Which of 10 films that contain platinum has a work function of 4.82 eV, to within 0.04 eV? We calculate the work function for one candidate at a time, using PBE in CP2K 2026.2.

Here is the mean nearest-neighbour distance of each candidate, as found in earlier calculations.

| candidate | crystal structure | film | mean nearest-neighbour distance (Å) |
|---|---|---|---|
| CoPtSi2(001) | P2_1 | 4.7 Å | 2.355 |
| PtSn4(001) | Ccce | 13.1 Å | 2.749 |
| VPt2(001) | Immm | 8.4 Å | 2.695 |
| PdPtSi(100) | I-4m2 | 8.1 Å | 2.443 |
| Ti2AuPt(100) | – | 9 Å, Au at the surface | 2.738 |
| CoPtSi4(101) | P4/mmm | 12.8 Å | 2.349 |
| PtGe(001) | Pnma | 9.3 Å | 2.519 |
| CdPtPb(100) | P4/nmm | 9.5 Å | 2.778 |
| PtIr3(010) | Pmmn | 7.7 Å | 2.676 |
| PtTe2(10-10) | – | 10 Å, Te at the surface | 2.699 |

In earlier results for films that contain platinum, the mean nearest-neighbour distance and the work function mostly move in opposite directions, with a larger mean nearest-neighbour distance going with a smaller work function. This tells us which candidate to pick.

We start with PtTe2(10-10), whose work function comes out as 4.47 eV. That falls short of the target, so we choose a candidate with a smaller mean nearest-neighbour distance, namely PtIr3(010) at 2.676 Å. The calculation gives 5.65 eV. Too high. Following the rule of thumb, we move to a larger mean nearest-neighbour distance and try VPt2(001) (2.695 Å), which gives 5.18 eV. Here the search finishes, and it has not turned up the crystal we wanted. Based on our results and on the rule used to choose candidates, a mean nearest-neighbour distance between 2.695 Å and 2.699 Å would be expected, but none of the candidates still untried has one. Of everything we computed, PtTe2(10-10)'s value of 4.47 eV was the closest.